### The transverse speed of sound across crystals of three elements: a search for a set value

The aim is to identify, among 13 crystals of three elements, a crystal whose transverse speed of sound is 3.77 km/s within 0.07 km/s. Candidates are calculated sequentially with MACE-MPA-0, using MACE 0.3.16. Earlier calculations give the following values of mean nearest-neighbour distance for the candidates.

| candidate | structure | mean nearest-neighbour distance (Å) |
|---|---|---|
| TaVSi2 | R-3m | 2.4346 |
| In3SbP2 | I-4m2 | 2.6454 |
| NbWC | P4/nmm | 2.1306 |
| ZrV3N4 | Cmmm | 2.0792 |
| Al3P2N | Pm | 2.1090 |
| GaIn4N5 | R-3m | 2.2935 |
| CoNi3Rh | Imm2 | 2.4721 |
| NbW2Mo3 | Amm2 | 2.7326 |
| KAsO2 | R-3m | 2.3494 |
| Hf2SeS3 | Imm2 | 2.5714 |
| Mg2ZnPd | P4/mmm | 2.7920 |
| FeNiAu2 | P4/mmm | 2.7375 |
| AlGaAu | half-Heusler | 2.6469 |

Among crystals of three elements, a larger mean nearest-neighbour distance has in earlier results mostly gone with a lower transverse speed of sound, and the choice is made accordingly.

The first candidate is NbW2Mo3, with a calculated transverse speed of sound of 3.07 km/s. With the value too low, the next choice is CoNi3Rh, whose mean nearest-neighbour distance of 2.4721 Å is smaller. The calculation gives 3.27 km/s. Since the value falls short of the target, the search moves to a smaller mean nearest-neighbour distance and takes GaIn4N5 (2.2935 Å). Its result is 3.29 km/s. The result is too low. The next candidate therefore has a smaller mean nearest-neighbour distance: NbWC, at 2.1306 Å, which gives 3.31 km/s. As the result lies below the target, ZrV3N4 is chosen next for its smaller mean nearest-neighbour distance of 2.0792 Å. It yields 3.72 km/s. With this result the target of 3.77 km/s is met within the tolerance, and the search among the crystals ends here.